Which of the crystals with the cubic perovskite structure has the wanted longitudinal speed of sound?

The goal here is to find, among 11 crystals with the cubic perovskite structure, a crystal with a longitudinal speed of sound of 8.69 km/s, within 0.20 km/s. Each candidate is calculated separately with PBEsol in the unnamed plane-wave code. The table below collects the mean nearest-neighbour distance of the candidates, taken from earlier calculations.

| candidate | mean nearest-neighbour distance (Å) |
|---|---|
| TiGeO3 | 2.078 |
| KTaO3 | 2.157 |
| SrNbO3 | 2.175 |
| CsPbI3 | 3.390 |
| ZrCdO3 | 2.214 |
| YAlO3 | 1.990 |
| RbZnF3 | 2.223 |
| RbMnF3 | 2.278 |
| CsSnF3 | 2.553 |
| CsSnBr3 | 3.115 |
| InWO3 | 2.145 |

We can narrow the search with a trend seen in earlier results for crystals with the cubic perovskite structure: those with a larger mean nearest-neighbour distance mostly have a lower longitudinal speed of sound. The first candidate is SrNbO3, with a longitudinal speed of sound of 7.23 km/s. Since the result is below the target, we look for a smaller mean nearest-neighbour distance. YAlO3, at 1.990 Å, gives 8.65 km/s. This result meets the tolerance, so this crystal is the one we wanted.